At which pressure does the entropy at 298 K of Mg2Ge (antifluorite) reach 28.0 J/(K·mol of atoms), within 0.1 J/(K·mol of atoms)? You answer this with PBEsol calculations in Quantum ESPRESSO 7.5. Only the settings 0, 1.5, 3 and 4.5 GPa are available for runs.

You start at 0 GPa and obtain 29.7 J/(K·mol of atoms). The first value is too high, and the setting behind it already lies at the edge of the range. The remaining candidates all lie on one side, and 3 GPa comes next. It yields 28.2 J/(K·mol of atoms).

That step helps but falls short, so you go on to 4.5 GPa, which yields 27.5 J/(K·mol of atoms). None of the available settings works. The results for 3 GPa and 4.5 GPa enclose the target of 28.0 J/(K·mol of atoms), and both lie outside the tolerance. Of the two, 3 GPa comes closest with 28.2 J/(K·mol of atoms). A linear estimate places the target at about 3.4 GPa.